Which pressure gives GaAs (wurtzite) a mean nearest-neighbour distance of 2.432 Å, within 0.001 Å? Runs with bond-order in LAMMPS 22 Jul 2025 are used to find it. Runs are available only at 0, 0.5, 1 and 2 GPa.

Starting at 0 GPa, the calculation gives 2.453 Å.

The last result was too high. The next setting was chosen on the side indicated by a known effect. That effect is that pressure usually brings the atoms closer together. With 1 GPa, the value is 2.442 Å.

The last two runs, joined by a straight line, point to about 1.91 GPa. The next run is at 2 GPa, the nearest setting. It gives 2.432 Å.

This is within the tolerance of the target, so the search stops.